# A chosen volume per atom for WMo (Cmmm), reached by varying the strain along [001] under uniaxial stress

The question is at what strain along [001] under uniaxial stress the volume per atom of WMo (Cmmm) equals 15.867 Å³, give or take 0.010 Å³. Each run is a PBE calculation in the unnamed plane-wave code. Only a fixed set of settings can be run here: -1.6, -0.8, 0, +0.8 and +1.6 %.

Run one is at -0.8 % and yields 15.915 Å³. We are too high at the moment. Since stretching a crystal usually gives it more volume, -1.6 % is the sensible next step. It comes out at 15.867 Å³. This meets the target, and we stop.